Which of 11 beryllium-doped crystals has a substitution energy of 0.90 eV, within 0.10 eV? We calculate the substitution energy with MACE-MPA-0 in MACE 0.3.16, one candidate at a time. For each candidate, the change in volume per atom is already known from previous calculations. The table collects these values.

| candidate | crystal structure | defect | change in volume (%) |
|---|---|---|---|
| C | diamond | Be-doped, cell of 54 atoms | 0.8 |
| GaN | wurtzite | Be-doped, cell of 36 atoms | -1.9 |
| Cu2ZnSnS4 | I-42m | Be-doped, cell of 32 atoms | -2.2 |
| ZnS | P6_3mc | Be-doped, cell of 32 atoms | -2.0 |
| GaAlAs2 | R3m | Be-doped, cell of 32 atoms | -0.9 |
| GeTe | R3m | Be-doped, cell of 32 atoms | 0.3 |
| Ga5As4P | I-4 | Be-doped, cell of 30 atoms | -1.6 |
| In2O3 | R-3c | Be-doped, cell of 30 atoms | -1.8 |
| GaBO3 | R-3c | Be-doped, cell of 40 atoms | 0.9 |
| NiSi2 | fluorite | Be-doped, cell of 24 atoms | -0.2 |
| WSi2 | I4/mmm | Be-doped, cell of 27 atoms | -0.7 |

Within beryllium-doped crystals, a crystal with a larger change in volume per atom mostly also has a higher substitution energy, according to earlier results. The choice of the next candidate rests on this. For Be-doped Cu2ZnSnS4, our first candidate, the calculation yields -0.27 eV. We are below the target and move to Be-doped Ga5As4P, whose change in volume per atom of -1.6 % is larger. This gives 0.32 eV. From a linear estimate through the last two points, the target requires a change in volume per atom near -1.0 %. The nearest remaining candidate is Be-doped GaAlAs2, at -0.9 %, which gives 0.83 eV. Here the result agrees with the target of 0.90 eV, which identifies this crystal as the one sought.